### A survey of crystals that contain niobium in pursuit of a target maximum zone-centre phonon frequency without LO shift

Which of 13 crystals that contain niobium has a maximum zone-centre phonon frequency without LO shift of 884 cm⁻¹, within 20 cm⁻¹? The maximum zone-centre phonon frequency without LO shift is calculated with r2SCAN in the unnamed code, one candidate at a time.

The candidates are listed below together with their mean atomic mass, which is known beforehand.

```
candidate	structure	mean atomic mass (u)
NbMoSi	P3m1	72
TaNbC2	P-3m1	74
NbRuCN	R3m	55
Sr2NbAlO6	Fm-3m	39
Nb2C	CdI2 type	66
MgNb2O6	C2/m	34
NbVCS	R3m	47
Sr2ScNbO6	P4/mmm	41
NbMoSiC	P-6m2	57
TiNbCu2	Pmmm	67
ZrNb2RuN4	P-6m2	54
TaNbN2	Imm2	75
Li2TaNbO6	P4/mmm	38
```

Previous results for crystals that contain niobium reveal that the mean atomic mass and the maximum zone-centre phonon frequency without LO shift tend to move in opposite directions, those with a higher mean atomic mass mostly having a lower maximum zone-centre phonon frequency without LO shift. This helps to narrow the search.

1. The search starts with TaNbN2, which gives 596 cm⁻¹.
2. The last result lies below the target, which points to a crystal with a lower mean atomic mass. ZrNb2RuN4, at 54 u, produces 640 cm⁻¹.
3. Since the value is too low, the next candidate should have a lower mean atomic mass. MgNb2O6, with 34 u, gives 871 cm⁻¹.

This is the crystal the search was meant to find, and it took three runs to reach it.